The task is to find the pressure at which the lattice parameter c of VGaO4 (Cmmm) reaches 2.8396 Å, within 0.0020 Å. We answer this with PBEsol calculations in Quantum ESPRESSO. You can pick from 0, 5, 10 and 15 GPa, and no other settings are possible for the runs.

The first run, at 0 GPa, gives 2.8520 Å. It helps to remember that pressure usually shortens the lattice parameters. Our value is too high, so 5 GPa is the next setting on the right side, and it gives 2.8409 Å. This value is close enough to the target, and we stop after two runs.